Searching crystals that contain platinum for the desired density

The aim here is to find which of 12 crystals that contain platinum has a density of 15.2 g/cm³ within 0.4 g/cm³, calculating the density with PET-OMat-S in UPET for one candidate at a time.

The candidates are listed below together with their mean atomic mass, known in advance.

```
candidate,structure,mean atomic mass (u)
Al5PtW2,P4/mmm,87
In2Hg3Pt3,Pm,177
Rb2PtF6,P-3m1,53
Ti2Pt2SiGe,R3m,98
CoPtRuSi6,Imm2,58
Fe9CoPdPt,Pm,72
FePtSi2,P2_1,77
Fe3CoNi5Pt3,Pmm2,92
Zr3PtS8,R-3m,60
Ni2Pd3PtSi3,Amm2,80
PtRu3,Cu3Au type,125
Ni2Cu3PtIr3,P31m,120
```

Since earlier results for crystals that contain platinum mostly pair a higher mean atomic mass with a higher density, candidates were chosen with this in mind. The search begins with Fe9CoPdPt, which gives a density of 9.5 g/cm³. To raise the value, the search moves to a higher mean atomic mass and takes Ni2Cu3PtIr3 (120 u), which gives 15.1 g/cm³. This is the crystal the search was looking for, so no further candidates were examined.